Locating the biaxial strain in the (001) plane at which TiO2 (Pbcn) reaches a set density

Target: a density of 4.461 g/cm³ for TiO2 (Pbcn), give or take 0.005 g/cm³. The setting to find is the biaxial strain in the (001) plane. Calculations are done with Buckingham in LAMMPS. The available settings are -1.5, -1, -0.5 and 0 %. There are no runs at any other setting.

The first run is at -0.5 % and gives 4.445 g/cm³. We know that stretching a crystal usually lowers its density. With the current value too low, that points to -1 %, and the run there gives 4.472 g/cm³. The results for -1 % and -0.5 %, two neighbouring settings, lie on either side of 4.461 g/cm³. Neither is within the tolerance. Closest is -1 %, at 4.472 g/cm³. Joining the two results with a straight line, the target is reached at about -0.80 %.